Which share of Te replaced by S gives KLiTe (P4/nmm) a Debye temperature of 229 K, within 7 K? Runs with PBEsol in VASP 6.6.1 are carried out until this is settled. Calculations can be carried out only at the following settings: 0, 25, 50, 75 and 100 %.

A first calculation is made at 50 %. The result is 251 K. Too high so far. To find out which way the value moves, we try 75 % and obtain 298 K. This is further from the target than before. A run on the opposite side, at 0 %, yields 211 K. From the last two runs, a linear estimate gives about 16 %. The next run is made at 25 %, the setting closest to it, with the result 228 K. This agrees with the target of 229 K within the tolerance, which concludes the search after four runs.

For reference, the following table summarises every run in the sequence in which it was performed.

| share replaced (%) | elastic Debye temperature (K) |
|---|---|
| 50 | 251 |
| 75 | 298 |
| 0 | 211 |
| 25 | 228 |